**Adjusting biaxial strain in the (001) plane to reach a chosen minimum direct gap for Al4Ga2AsP5 (Cm)**

We want the biaxial strain in the (001) plane that brings the minimum direct gap of Al4Ga2AsP5 (Cm) to 2.063 eV, give or take 0.004 eV. Calculations with r2SCAN, run in VASP, are used to find it. Worth bearing in mind that runs are limited to 0, +1, +2 and +3 %.

The first run, at 0 %, gives 1.978 eV.
As the opening run used the end-most setting and the result was too low, the search can only go one way from here. +1 % gave 2.009 eV.
On a straight line through the last two results, the target would lie at about +2.7 %. The nearest setting to hand is +3 %. It gives 2.061 eV.
This meets the target of 2.063 eV to within the tolerance, and the search ends.